# Finding the pressure that gives PdPb2 (I4/mcm) a chosen lattice parameter c

The aim is to find the pressure at which PdPb2 (I4/mcm) has a lattice parameter c of 5.802 Å, within 0.002 Å. Each run is a PBEsol calculation in Quantum ESPRESSO 7.5. Only 0, 0.5, 1 and 1.5 GPa are possible as settings for the runs.

The search starts at 1 GPa. The result is 5.791 Å. So far the result is too low. It is known that pressure usually shortens the lattice parameters. This points to 0 GPa as the next setting, which gives 5.815 Å. Drawing a straight line through the last two results puts the target near 0.54 GPa. The next run is at 0.5 GPa, the nearest setting available, and gives 5.803 Å. This is within the tolerance. The search is complete.

For reference, the runs described so far are listed below in their original order.

```
pressure (GPa)  c (Å)
1               5.791
0               5.815
0.5             5.803
```